We search 14 crystals that contain germanium for a density of 3.39 g/cm³, within 0.20 g/cm³, calculating one candidate after another with revPBE as implemented in GPAW 26.7.0.

The mean atomic mass is already known for each candidate and is listed below.

| candidate | mean atomic mass (u) |
|---|---|
| Zn2SiGeP4 (I-4) | 44 |
| Ge2Sn (P3m1) | 88 |
| Ge2C (P3m1) | 52 |
| SiGe (P-3m1) | 50 |
| Si3Ge (P2/m) | 39 |
| TaGe (zinc blende) | 127 |
| Si3GeC2 (I-4m2) | 30 |
| Mg4SiGe (P4/mmm) | 33 |
| Ge2Se3S (C2) | 69 |
| SiGePb2C4 (P3m1) | 70 |
| Si6GeSn (R3m) | 45 |
| Si5Ge3 (P-43m) | 45 |
| Si5Ge6Sn (P-4m2) | 58 |
| MgGeSeS (R3m) | 52 |

Among crystals that contain germanium, earlier results indicate that the mean atomic mass and the density tend to rise together. This is used to guide the choice.

Our first calculation, for Ge2Sn, yields 5.11 g/cm³. With the result above the target, we try Si5Ge6Sn, whose mean atomic mass of 58 u is lower. Its result is 4.07 g/cm³. A linear estimate from the last two results points to a mean atomic mass near 38 u. The nearest remaining candidate is Si3Ge, at 39 u, which yields 3.02 g/cm³. Since the result is below the target, the next candidate should have a higher mean atomic mass. We pick Si6GeSn (45 u), which gives 3.27 g/cm³. This crystal fits the target of 3.39 g/cm³, which ends the search.